The aim was a volume per atom of 16.23 Å³ for LaH2F (P6/mmm), with a tolerance of 0.20 Å³, reached by varying the share of La replaced by Y. All runs were done in SevenNet at the SevenNet-l3i5 level. Runs were available for 0, 33.3, 66.7 and 100 %, and only for these.

The search began at 33.3 %, which gave 15.79 Å³.

The value was below the target. With one run only the direction was unknown, so 66.7 % was tried next, giving 14.95 Å³.

The last step went the wrong way, so 0 %, on the other side, was run next. It gave 16.73 Å³.

For the target of 16.23 Å³, the search stopped at the neighbouring settings 0 % and 33.3 %, whose results lay on opposite sides of it and outside the tolerance. Of these, 33.3 % came closer, with 15.79 Å³. A straight-line estimate between the two gave about 18 %.